### Search over strain along the line at right angles to a shortest lattice vector under uniaxial stress for a target mean nearest-neighbour distance in C (single layer)

Calculations with PBEsol in GPAW 26.7.0 were used to determine at which strain along the line at right angles to a shortest lattice vector under uniaxial stress the mean nearest-neighbour distance of C (single layer) comes to 1.422 Å, within 0.001 Å. Runs are available at 0, +1, +2 and +4 % and at no other settings, which means the setting in question can only be one of these.

The first run, at 0 %, gives 1.419 Å. It is known that stretching a crystal usually moves its atoms apart. With the current value too low, this pointed the search toward +1 %, and the run there gave 1.422 Å. Since the value is within the tolerance, the search ends at this run, having used two runs in total.